**Which of the films that contain tellurium reaches a given ionisation energy**

Among 13 films that contain tellurium, we look for one with an ionisation energy of 5.471 eV within 0.050 eV, calculating the ionisation energy with PBE in CP2K for one candidate at a time. For the structures, we rely on a prior relaxation with PBEsol. Earlier calculations give the band gap of each candidate, as the following table lists.

```
candidate          crystal structure    film  band gap (eV)
Zn2Te3O8(001)                   C2/c  17.3 Å          3.276
CaMgTe2(11-20)                  P3m1   7.1 Å          2.254
InTe(101)                     I4/mcm   8.1 Å          0.220
ReMoTe2S2(110)                  Imm2  10.0 Å          0.183
ScAlTeC(11-20)                   R3m  11.4 Å          0.573
ZnTe(10-10)                 wurtzite  14.8 Å          1.643
Cd2TeSe(11-20)                  P3m1   8.9 Å          1.636
Pb2TeSe(110)                  Pmc2_1  12.7 Å          0.702
Ge4TeSeS2(010)                    Cm   7.9 Å          0.805
Pb5Te4Se(110)                 I4/mmm  12.8 Å          0.817
TaBiTe4(100)                  Pmn2_1   7.7 Å          0.526
Zn2CdTe3(100)                  I-4m2  11.0 Å          1.551
Pb5TeSe2S2(11-20)               R-3m   4.3 Å          1.495
```

Among films that contain tellurium, a larger band gap mostly goes with a higher ionisation energy, according to earlier results. The search uses this to pick the next candidate.

We begin with InTe(101), which gives 4.196 eV. To bring the result up, we take a crystal with a larger band gap, namely CaMgTe2(11-20) at 2.254 eV. Its result is 4.618 eV. This is too low, so we turn to a crystal with a larger band gap: Zn2Te3O8(001), with 3.276 eV, which gives 5.804 eV. None of the untried candidates has a band gap between 2.254 eV and 3.276 eV, the range in which the results so far and the search rule place the wanted crystal. The search therefore ends after three runs without finding it. The closest value belongs to Zn2Te3O8(001), at 5.804 eV.